I search for the strain along the line at right angles to a shortest lattice vector under uniaxial stress that gives Sb2BrClO2 (single layer) a mean nearest-neighbour distance of 2.435 Å, within 0.006 Å. The runs use PET-OMat-S+D3(BJ) in UPET 0.3.1. I can run the calculations at 0, +1.2, +2.4 and +4.8 % and at no other settings.

I start at 0 % and get 2.518 Å. The first run was made at an extreme of the available settings, and the value obtained was too high. Only the settings on one side therefore remain, and +1.2 % is taken next. It gives 2.448 Å. The value moves toward the target without reaching it, so I go on to +2.4 % and get 2.418 Å. Although 2.435 Å falls between the results for the neighbouring settings +1.2 % and +2.4 %, neither of them comes within the tolerance, so the search ends without a match. Of the two, +1.2 % comes closest with 2.448 Å, and interpolating linearly between them puts the target near +1.7 %.